The question is at which biaxial strain in the (001) plane the volume per atom of CeCo2Si2 (I4/mmm) reaches 14.66 Å³, within 0.03 Å³. Calculations with r2SCAN+SOC in the unnamed code are used to answer it. Calculations could be carried out only at the following settings: -2, -1, 0, +1 and +2 %.

The initial run at 0 % returned 14.94 Å³. Given that stretching a crystal usually gives it more volume, a value that is too high indicates on which side the next setting should lie. Accordingly, −1 % was chosen and gave 14.79 Å³.

According to a linear estimate based on the last two runs, the target lies at about −1.9 %. The nearest possible setting is −2 %, and it gave 14.66 Å³. The result agrees with the target of 14.66 Å³ within the tolerance, so no further runs are needed. The search took three runs.